Which of the 10 crystals of three elements reaches a maximum zone-centre phonon frequency without LO shift of 413 cm⁻¹, within 20 cm⁻¹? The candidates are calculated in turn with SevenNet-0, using SevenNet 0.13.0. Values of the mean nearest-neighbour distance from earlier calculations are available for all candidates and are listed below.

| candidate | structure | mean nearest-neighbour distance (Å) |
|---|---|---|
| MnAl2Ru | P4/mmm | 2.586 |
| ZnBe3O4 | Amm2 | 1.668 |
| Si3GeC2 | C2 | 1.978 |
| GaBSb2 | C2/m | 2.616 |
| MgTa2O6 | P-42_1m | 1.939 |
| InCu2Sb | P-6m2 | 2.626 |
| CoWSi4 | P4/mmm | 2.371 |
| GePb3S4 | P4/mmm | 2.868 |
| AgSnN | P6_3mc | 2.384 |
| CaZn5O6 | R3 | 2.021 |

For crystals of three elements, earlier results indicate that a larger mean nearest-neighbour distance mostly goes with a lower maximum zone-centre phonon frequency without LO shift, and the choice of candidates is guided by this.

The calculation for GePb3S4, the first candidate, yields 255 cm⁻¹.

This is too low, so a crystal with a smaller mean nearest-neighbour distance is chosen next: GaBSb2, with a mean nearest-neighbour distance of 2.616 Å. It gives 423 cm⁻¹.

With this value the target of 413 cm⁻¹ is met within the tolerance, and this crystal is taken as the one sought.